Among 8 crystals with the half-Heusler structure, we look for one whose Fermi velocity equals 2.2 ×10⁵ m/s to within 0.3 ×10⁵ m/s. The Fermi velocity is calculated with MS2 in GPAW 26.7.0, one candidate after another. The crystal structures used here had been relaxed beforehand with PBEsol.

As a guide, the following table gives the known mean atomic mass of each candidate.

| candidate | mean atomic mass (u) |
|---|---|
| IrMoSi | 105.4 |
| NbNiSi | 59.9 |
| TiNiSb | 76.1 |
| VNiSi | 45.9 |
| CoMoSi | 61.0 |
| CdCuSb | 99.2 |
| CdHgSb | 144.9 |
| TaNiSi | 89.2 |

For crystals with the half-Heusler structure, earlier results suggest that the mean atomic mass and the Fermi velocity tend to rise together: a higher mean atomic mass mostly comes with a higher Fermi velocity. This helps us choose among the candidates.

The search opens with TaNiSi, whose calculated Fermi velocity is 4.0 ×10⁵ m/s.

As the last result is too high, we pick TiNiSb, whose mean atomic mass of 76.1 u is lower, and find 3.1 ×10⁵ m/s.

By a linear estimate from the last two results, the target should lie at a mean atomic mass of about 63.0 u. The candidate left that comes nearest is CoMoSi, with 61.0 u, and its result is 2.1 ×10⁵ m/s.

Since this is within the tolerance of the target, this crystal is the one we were looking for.